### Determination of the share of Al replaced by In at which AlP (zinc blende) reaches a target longitudinal speed of sound

The question is at which share of Al replaced by In the longitudinal speed of sound of AlP (zinc blende) equals 6.71 km/s, to within 0.20 km/s. It is answered by PBEsol calculations carried out in VASP 6.6.1. Runs are available only at the following settings: 0, 25, 50, 75 and 100 %.

First run: setting 0 %, result 7.94 km/s.

Run 1 was made at an extreme setting, and its result was too high. The search therefore continues on one side only, with 50 %. Result: 5.86 km/s.

A straight line through the two most recent results crosses the target at approximately 30 %. Calculated at 25 %: 6.67 km/s.

The result agrees with the target of 6.71 km/s within the tolerance. The search is complete after three runs.